### Films with (100) faces that contain oxygen: locating a crystal with a prescribed ionisation energy

Among 10 films with (100) faces that contain oxygen, the aim was to find one with an ionisation energy of 1.974 eV within 0.200 eV. The ionisation energy was calculated for one candidate at a time with TPSS in VASP 6.6.1. The geometries used here were taken from earlier relaxations with r2SCAN.

Previously calculated values of the band gap for the candidates are summarised below.

| candidate | crystal structure | film | band gap (eV) |
|---|---|---|---|
| CuBiSeO(100) | P4/nmm | 3.9 Å | 0.47 |
| HfO2(100) | rutile | 12.0 Å | 4.23 |
| HfSnO4(100) | P2_1/m | 11.3 Å | 2.28 |
| CsRbO2(100) | Imm2 | 10.5 Å | 1.04 |
| RbO(100) | Immm | 6.2 Å | 0.91 |
| SrZrO3(100) | Pnma | 8.7 Å | 3.70 |
| SiGeO4(100) | Cmmm | 6.1 Å | 3.60 |
| SrCaTi2O6(100) | I-42m | 10.8 Å | 2.66 |
| ThSO(100) | P4/nmm | 5.9 Å | 2.56 |
| LaLuO3(100) | P2_1/m | 11.9 Å | 3.49 |

The choice was guided by earlier results for films with (100) faces that contain oxygen, in which a larger band gap mostly went with a higher ionisation energy. A first calculation for HfO2(100) yielded an ionisation energy of 7.673 eV. As the last result was too high, the search moved to a smaller band gap and took RbO(100) (0.91 eV), giving 1.987 eV. This matched the target of 1.974 eV within the tolerance, so this crystal was the one being looked for.